Runs with r2SCAN in VASP 6.6.1 determine the biaxial strain in the (010) plane at which Pd3Pt2IrGe3 (Pm) has a density of states near the Fermi level of 0.325 states/eV per atom, within 0.004 states/eV per atom. Runs are possible at -3, -1.5, 0, +1.5 and +3 % only.

The search begins at 0 %, which yields 0.288 states/eV per atom. Too low so far. Since one run cannot show the direction, the search tries +1.5 % next, which gives 0.324 states/eV per atom. This lies within the tolerance, so the search stops here.